The question is which of 12 crystals that contain nitrogen has a bulk modulus equal to 160 GPa to within 9 GPa. Candidates are calculated one after another with PBE, using the unnamed plane-wave code. Values of volume per atom for all candidates are available from earlier calculations and are given in the table.

| candidate | volume per atom (Å³) |
|---|---|
| NbMoN2 (R-3m) | 10.493 |
| BaCaNCl (R3m) | 23.385 |
| TaRuN2 (P-3m1) | 10.424 |
| Sc3GaN4 (I4/mmm) | 11.143 |
| YAlGaN3 (Cm) | 13.090 |
| TiTaN2 (I4_1/amd) | 10.207 |
| Sc3HfN4 (Pm-3m) | 11.485 |
| B3P2N (Cmc2_1) | 9.616 |
| Al3GaIn2N6 (P3m1) | 12.550 |
| GaIn3N4 (P-43m) | 14.902 |
| Ge2SnN4 (R3m) | 11.422 |
| Hf2N2O (Imm2) | 20.478 |

For crystals that contain nitrogen, earlier results indicate that volume per atom and bulk modulus mostly move in opposite directions: a larger volume per atom goes with a lower bulk modulus. This relation is used to select candidates. Candidate 1: TaRuN2. Calculated bulk modulus: 305 GPa. Since the value exceeds the target, the search moves to a larger volume per atom. GaIn3N4, at 14.902 Å³, gives 132 GPa. A straight line through the last two results puts the target at a volume per atom of about 14.177 Å³. Of the remaining candidates, YAlGaN3 (13.090 Å³) comes nearest. It gives 155 GPa. This crystal meets the criterion, which concludes the search.